Target: a volume per atom of 20.91 Å³ for Zr3HfS8 (I-42m), give or take 0.02 Å³. The setting to find is the pressure. Calculations are done with r2SCAN in the unnamed code. The available settings are 0, 0.5, 1 and 1.5 GPa. There are no runs at any other setting.

The first run is at 1 GPa and gives 20.67 Å³. The value so far is too low. Since pressure lowers the volume per atom, the next setting to try is 0.5 GPa, on the side that this points to. It gives 20.78 Å³. A linear estimate from the last two runs gives about -0.09 GPa. The closest available setting is 0 GPa, and it gives 20.90 Å³. That meets the target of 20.91 Å³ within the tolerance, which ends the search.